## Cu3Pd3Sn2 (R-3m): the pressure for a given lattice parameter a

The task is to find the pressure at which Cu3Pd3Sn2 (R-3m) has a lattice parameter a of 4.286 Å, within 0.007 Å. The calculations use PBE in VASP 6.6.1. Runs are possible only at 0, 4, 8 and 16 GPa.

A first calculation at 4 GPa yields 4.377 Å. So far the value is too high. It is known that pressure usually shortens the lattice parameters. This points to 8 GPa as the next setting. The result is 4.343 Å. A linear estimate from the last two runs puts the target at about 14.7 GPa. The closest setting on offer is 16 GPa. It gives 4.285 Å. This is within the tolerance of the target. The search ends with three runs in total.